# Crystals that contain fluorine: search by band gap

Problem: which of 9 crystals that contain fluorine has a band gap of 6.8 eV within 0.2 eV? The band gap is calculated one candidate at a time with PBEsol in VASP. Earlier calculations give the following values of volume per atom for the candidates.

| candidate | structure | volume per atom (Å³) |
|---|---|---|
| MgGaF5 | P2/m | 11.85 |
| NaF | rock salt | 12.38 |
| K4Mg3CuF12 | P4/mmm | 12.70 |
| MgGaF5 | Pm | 13.27 |
| Cs2BrF | R-3m | 34.98 |
| MnF2 | rutile | 13.01 |
| NaHF2 | R-3m | 11.89 |
| NaF | CsCl type | 11.13 |
| MgF2 | Pa-3 | 10.03 |

For crystals that contain fluorine, earlier results indicate that the band gap is mostly smaller where the volume per atom is larger. The search uses this as a guide.

Calculation begins with Cs2BrF, which gives 4.4 eV. Too low. Next: MgGaF5 (Pm), with a smaller volume per atom (13.27 Å³). Result: 4.4 eV. The value is below the target, which calls for a smaller volume per atom. MgF2, at 10.03 Å³, gives 6.9 eV. The tolerance is met, and this crystal is the one looked for. The search took three runs.